The aim is to find, among 9 crystals of space group P3m1 that contain carbon, one with a Debye temperature of 745.96 K, within 30.00 K. Candidates are calculated one after the other with GFN1-xTB in tblite 0.8.0.

Candidates, with their mean atomic mass as already known:

| candidate | mean atomic mass (u) |
|---|---|
| Ge5Sn2C | 77 |
| Si5PbC6 | 35 |
| TaSi3Ge3C | 62 |
| GeSiC2 | 31 |
| TiSi3C4 | 23 |
| SiC7 | 14 |
| Si9GePb2C12 | 37 |
| Si2Ge3C | 48 |
| SiC2 | 17 |

For crystals of space group P3m1 that contain carbon, earlier results link a higher mean atomic mass to a lower Debye temperature in most cases. Candidates are chosen with this in mind. For Ge5Sn2C, the first candidate, the Debye temperature is 193.67 K. Since the value is below the target, the search moves to a lower mean atomic mass. Si2Ge3C, at 48 u, yields 315.51 K. The result falls short of the target. Next comes GeSiC2, whose mean atomic mass is lower at 31 u. Result: 758.52 K. This crystal is the one sought, and the search stops after three runs.